### Finding a crystal with a chosen lattice parameter a among crystals of space group Pmn2_1 that contain boron

We search 8 crystals of space group Pmn2_1 that contain boron for a lattice parameter a of 3.07 Å. The tolerance is 0.02 Å. Candidates are calculated one at a time with PBEsol in Quantum ESPRESSO. The candidates and their known mean atomic mass:

| candidate | mean atomic mass (u) |
|---|---|
| B2PN | 16.7 |
| AlBP2 | 24.9 |
| FeCoB2 | 34.1 |
| B2AsN | 27.6 |
| Co2W2BP | 87.9 |
| FeNiB2 | 34.0 |
| AlBN2 | 16.5 |
| MnCoB2 | 33.9 |

For crystals of space group Pmn2_1 that contain boron, mean atomic mass and lattice parameter a tend to rise together. A higher mean atomic mass mostly means a larger lattice parameter a. This trend steers the search. First candidate: MnCoB2, with a lattice parameter a of 3.01 Å. We are below the target. We pick a crystal with a higher mean atomic mass. That is FeNiB2, with 34.0 u, and it gives 3.07 Å. The target was 3.07 Å. This crystal meets it, so the search stops here.